The question was at which strain along [11-20] under uniaxial stress the volume per atom of TaNb6C7 (R-3m) reaches 11.380 Å³, within 0.009 Å³. We answered it with PBE calculations in the unnamed code. The possible settings were 0, +1, +2 and +3 %, and runs were restricted to these.

At 0 %, the first calculation gave 11.269 Å³. Because stretching a crystal usually gives it more volume and the last result was too low, the next setting followed directly: +1 %. Its run gave 11.326 Å³.

A linear estimate from the last two runs gave about +1.9 %. At +2 %, the nearest available setting, the result was 11.384 Å³. This was close enough to 11.380 Å³, which ended the search after three runs.